Here we search among 11 crystals of space group P3m1 for a crystal with a minimum direct gap of 1.51 eV, give or take 0.08 eV. Each candidate is calculated separately with PBE+D3(BJ) in CP2K 2026.2. To guide the search, we use the mean atomic mass, which is already known for every candidate and is listed in the following table.

```json
[
  {"candidate": "LaInTe3", "mean atomic mass (u)": 127},
  {"candidate": "HgPbSe2", "mean atomic mass (u)": 141},
  {"candidate": "Zn2PI", "mean atomic mass (u)": 72},
  {"candidate": "Al2GaSb3", "mean atomic mass (u)": 81},
  {"candidate": "SiC", "mean atomic mass (u)": 20},
  {"candidate": "ZnCd2HgS4", "mean atomic mass (u)": 77},
  {"candidate": "Al3InN4", "mean atomic mass (u)": 31},
  {"candidate": "Zn2TeS", "mean atomic mass (u)": 73},
  {"candidate": "LaAgSO", "mean atomic mass (u)": 74},
  {"candidate": "Al2GaAs3", "mean atomic mass (u)": 58},
  {"candidate": "Al4Se3S", "mean atomic mass (u)": 47}
]
```

A helpful pattern comes from earlier results for crystals of space group P3m1: when the mean atomic mass is higher, the minimum direct gap is mostly smaller. We use this to decide where to look.

Our first choice is LaAgSO. Its minimum direct gap turns out to be 0.19 eV. That falls short of the target, so we move to a lower mean atomic mass and calculate SiC (20 u). The result is 2.50 eV. A linear estimate from the last two results gives a mean atomic mass of about 43 u. The closest remaining candidate is Al4Se3S, at 47 u. The result is 2.19 eV. This is too high, so we next try a crystal with a higher mean atomic mass: Zn2TeS, whose mean atomic mass is 73 u. It gives 0.23 eV. Estimate by straight line: mean atomic mass ≈ 56 u. Next Al2GaAs3 (58 u): 1.12 eV. At this point the search has come to an end without a match. Judging from the results so far and the rule that guided the search, the crystal we are looking for should have a mean atomic mass between 47 u and 58 u. However, none of the candidates we have not yet tried falls in that range, so there is nothing left to test. The closest result we obtained was that of Al2GaAs3, at 1.12 eV, after five runs in total.